The aim is to find the biaxial strain in the (001) plane at which KLaTiO4 (P4/nmm) has a band gap of 2.286 eV, to within 0.006 eV. Runs are made with LDA in CP2K. The crystal structures were relaxed beforehand with PBEsol, a different method from the one used for these values. Only the following settings can be run: -2, -1, 0, +1 and +2 %.

Run 1 is at 0 %. It gives 2.353 eV. That is higher than wanted, but from one run the direction is unclear. A run at -2 % gives 2.407 eV. A linear estimate through the two latest runs points to about +2.5 %. Taking the nearest setting, +2 %, we obtain 2.283 eV. With this, the target 2.286 eV is met within the tolerance. The search is complete.

Below is the full list of runs, in the same order as they were made.

| strain (%) | band gap (eV) |
|---|---|
| 0 | 2.353 |
| -2 | 2.407 |
| 2 | 2.283 |